The question is which of 8 crystals of four elements reaches a maximum zone-centre phonon frequency without LO shift of 292.9 cm⁻¹, within 20.0 cm⁻¹. We answer it by calculating one candidate after the other with PBE in VASP 6.6.1. Below is the volume per atom of each candidate, taken from earlier calculations.

| candidate | volume per atom (Å³) |
|---|---|
| SrCdPCl (Pmm2) | 27.25 |
| NiAuSnSb (P3m1) | 20.52 |
| ZrGe2SnO6 (P4/mmm) | 13.71 |
| MgMoPb2O6 (I4/m) | 12.93 |
| Cs2InAgI6 (Fm-3m) | 43.45 |
| KAgGeF6 (F-43m) | 17.46 |
| MgZnHgTe3 (P3m1) | 33.56 |
| MgZnSeS (P3m1) | 23.38 |

For crystals of four elements, earlier results suggest that volume per atom and maximum zone-centre phonon frequency without LO shift mostly move in opposite directions. A candidate with a larger volume per atom is therefore likely to have a lower maximum zone-centre phonon frequency without LO shift, and we choose accordingly.

First we calculate MgZnHgTe3 and find 253.2 cm⁻¹.

Too low, then, and so the next candidate should have a smaller volume per atom. We take SrCdPCl (27.25 Å³) and find 286.8 cm⁻¹.

That is close enough to the target of 292.9 cm⁻¹, so this crystal is our answer.